Finding the biaxial strain in the (001) plane that gives Al2CuB6 (C2/m) a chosen mean nearest-neighbour distance

The target is a mean nearest-neighbour distance of 1.901 Å for Al2CuB6 (C2/m). A deviation of up to 0.002 Å is acceptable. We change the biaxial strain in the (001) plane and calculate with PET-OMat-S in UPET. Only the following settings can be chosen for a run: -3.6, -2.4, -1.2 and 0 %.

First we try 0 %. We obtain 1.931 Å. The current value is too high. Here the physics helps, since stretching a crystal usually moves its atoms apart. The next setting is therefore -1.2 %. It gives 1.917 Å. From the last two runs, a linear estimate gives about -2.6 %. The nearest available setting is -2.4 %. It yields 1.901 Å. The result is close enough to the target of 1.901 Å. We can stop the search now.